Crystals of space group Cmcm that contain oxygen: which one has the wanted lattice parameter c

Which of 8 crystals of space group Cmcm that contain oxygen has a lattice parameter c of 7.25 Å, within 0.01 Å? Candidates are calculated one at a time with vdW-DF-cx using SIESTA 5.4.2.

Below is the mean atomic mass of each candidate, known before the search.

```
candidate,mean atomic mass (u)
WO3,57.96
LiNbSe2O7,33.62
NbCuSe2O7,38.76
NbAuSe2O7,50.89
TaNbO5,50.55
NbAgSe2O7,42.79
NaNbSe2O7,35.08
MgGeO3,28.99
```

The choice of candidate relies on earlier results for crystals of space group Cmcm that contain oxygen. In those results, the lattice parameter c is mostly larger where the mean atomic mass is higher.

First, MgGeO3 is calculated. It gives 7.00 Å. The value is too low. The next crystal, NbAgSe2O7, has a higher mean atomic mass of 42.79 u. The result is 7.35 Å. By a straight line through the last two results, the target lies near a mean atomic mass of 38.85 u. The next candidate is NbCuSe2O7, with 38.76 u. It gives 7.25 Å. This crystal is the one that was searched for.